**Which of the crystals that contain zirconium has the wanted minimum direct gap**

There are 13 crystals that contain zirconium to choose from. The target is a minimum direct gap of 0.577 eV, with a tolerance of 0.070 eV. The candidates are calculated one after another with r2SCAN in VASP 6.6.1. The structures used here come from an earlier relaxation with PBE+D3(BJ).

The following table gives the mean atomic mass of each candidate, which is already known.

| candidate | structure | mean atomic mass (u) |
|---|---|---|
| ZrHf2SnS8 | P2/m | 68.62 |
| ZrSnSeS3 | P3m1 | 64.18 |
| ZrHfSe4 | P-3m1 | 97.60 |
| Zr4Se3S5 | P3m1 | 63.51 |
| ZrPtSe4 | P2/c | 100.36 |
| ZrAsBr | P3m1 | 82.02 |
| ZrSnSe3S | Cm | 79.82 |
| ZrHfSe3S | P3m1 | 89.78 |
| ZrMo2O8 | P-3m1 | 37.37 |
| ZrS2 | CdI2 type | 51.78 |
| ZrSeS | P-3m1 | 67.42 |
| ZrGePb2O6 | Pmm2 | 67.42 |
| ZrPtSe2S2 | Pm | 84.73 |

Among crystals that contain zirconium, a higher mean atomic mass mostly goes with a smaller minimum direct gap. This is known from earlier results. It helps us choose the next candidate. For the first run, I chose ZrHf2SnS8. Its calculated minimum direct gap is 0.955 eV. This result is too high. So the next candidate should have a higher mean atomic mass. I chose ZrSnSe3S, with a mean atomic mass of 79.82 u. It gives 0.890 eV. The value lies above the target. A crystal with a higher mean atomic mass is therefore next. This is ZrPtSe2S2, at 84.73 u. The result is 0.833 eV. This is too high. The next choice is ZrHfSe3S, which has a higher mean atomic mass of 89.78 u. Its result is 1.228 eV. With ZrHfSe3S, the search moved in the wrong direction. This goes against the rule of thumb. Other things besides the mean atomic mass must matter. The next step follows. Since the value is too high, the search moves to a higher mean atomic mass. The next candidate is ZrPtSe4, with 100.36 u. It gives 0.578 eV. The result lies within the tolerance. This crystal is the answer, found after five runs.